A wanted minimum direct gap among crystals that contain hydrogen

Among 12 crystals that contain hydrogen, the one with a minimum direct gap of 3.56 eV, within 0.20 eV, is sought. The minimum direct gap is calculated for one candidate at a time, with HSE06 in the unnamed plane-wave code. A separate method, PBEsol, was used earlier to relax the structures.

For each candidate, the mean atomic mass is known in advance. The values are as follows.

```
candidate,mean atomic mass (u)
AgH2N (I-4),30.97
Sr4AlGa3Si4H4 (P3m1),43.94
Ca4AlGa3Si4H4 (P3m1),32.05
TlHO2 (Pa-3),59.35
Ba2ZnH6 (I4/mmm),38.45
Ba4AlGa3Si4H4 (P3m1),56.37
SrCaH4 (Pmn2_1),21.96
Cd2H2BrClO2 (P3m1),46.77
NaHO (P2_1/m),13.33
KCuH2O2 (C2),22.78
ScHO2 (Pa-3),19.49
Ba8Bi4H2O (I4/mmm),130.17
```

Earlier results for crystals that contain hydrogen show that those with a higher mean atomic mass mostly have a smaller minimum direct gap. This is used to guide the choice. The first choice is ScHO2, with a result of 5.99 eV. The result is too high. A higher mean atomic mass is therefore sought. TlHO2 is chosen (59.35 u), and it gives 0.66 eV. By a linear estimate, a mean atomic mass of about 37.66 u is needed. The closest remaining candidate is Ba2ZnH6 (38.45 u). The result is 3.55 eV. The target of 3.56 eV is met by this crystal. The search stops here.